The aim was to find the pressure that brings the mean nearest-neighbour distance of KScNb2O6 (P4/mmm) to 2.109 Å, within 0.003 Å. The calculations used MACE-MPA-0 in MACE 0.3.16. Calculations are available only at 0, 5, 10, 15 and 20 GPa.

The first run, at 10 GPa, gave 2.128 Å. So far the result is too high. It is known that pressure usually brings the atoms closer together. The search therefore moves to 20 GPa. There the value is 2.101 Å. A straight line through the last two runs reaches the target at about 17.0 GPa. The nearest available setting is 15 GPa, which gave 2.114 Å. No available setting meets the tolerance. The results for 15 GPa and 20 GPa, two adjacent settings, lie on either side of 2.109 Å. The better of these is 15 GPa, giving 2.114 Å. Interpolating linearly between them, the target would be reached at about 16.9 GPa.

The table that follows reports each run in the order of calculation.

| pressure (GPa) | mean nearest-neighbour distance (Å) |
|---|---|
| 10 | 2.128 |
| 20 | 2.101 |
| 15 | 2.114 |